A target minimum direct gap among crystals of space group Cmc2_1

Among 11 crystals of space group Cmc2_1, I looked for one with a minimum direct gap of 2.79 eV, give or take 0.20 eV. Each candidate was calculated separately with LDA in SIESTA. For the geometries, I used structures that had already been relaxed with r2SCAN, a different method. These are the candidates, along with their mean atomic mass, which is already known:

\begin{tabular}{lr}
\hline
candidate & mean atomic mass (u) \\
\hline
Mg2SbN3 & 35 \\
Li2SiO3 & 15 \\
Mg2AsN3 & 28 \\
AlB2N3 & 15 \\
Ba2YInSe5 & 97 \\
Ge2N2O & 38 \\
LiGe2N3 & 32 \\
B2O3 & 14 \\
Mg2PN3 & 20 \\
Li2SnO3 & 30 \\
Li2GeO3 & 22 \\
\hline
\end{tabular}

Earlier results for crystals of space group Cmc2_1 show that a higher mean atomic mass mostly goes with a smaller minimum direct gap, so that's a useful guide for picking the next candidate.

Starting with Li2SiO3, the calculated minimum direct gap is 5.63 eV. Too high. Moving to a higher mean atomic mass, the next candidate is Mg2SbN3 (35 u), which gives 1.60 eV. That's below the target. Next is Li2GeO3, whose mean atomic mass is lower at 22 u, and it gives 3.81 eV. Going by a straight line through the last two results, the target sits at roughly 28 u in mean atomic mass. Next is Mg2AsN3 (28 u), the closest match left, at 2.90 eV. It's within the tolerance, so this is the one. Total: four runs.